Finding the pressure that gives AlRu (CsCl type) a chosen elastic constant C11

Our task is to find the pressure at which AlRu (CsCl type) has an elastic constant C11 of 411.60 GPa, within 4.00 GPa. Calculations with PBEsol, run in VASP, will answer it. The choice is restricted to 0, 3, 6 and 12 GPa, since these are the only settings at which a run can be made.

Our first calculation is made at 6 GPa. It gives 378.50 GPa.
The value is too low, but from one run we cannot tell the direction. So we try 12 GPa, which gives 413.21 GPa.
The search is finished, since this value is close enough to 411.60 GPa. It took two runs.
Between the runs, interpolation gives about 11.72 GPa as the setting for exactly 411.60 GPa.